### Dependence of the band gap of AlInO3 (R3m) on biaxial strain in the (0001) plane

At what biaxial strain in the (0001) plane does the band gap of AlInO3 (R3m) come to 2.5 eV, within 0.1 eV? Calculations with PBEsol in Quantum ESPRESSO 7.5 answer this. Values exist only at -2.4, -1.2, 0, +1.2 and +2.4 %, with no intermediate settings.

Initially, at 0 %, the value is 2.2 eV. The value is too low, and one run does not show which way to go, so +1.2 % is tried next: 2.1 eV. By a straight line through the two latest runs, the target lies at about -3.6 %, so -2.4 % is next, giving 2.5 eV. This meets the target within the tolerance and concludes the search.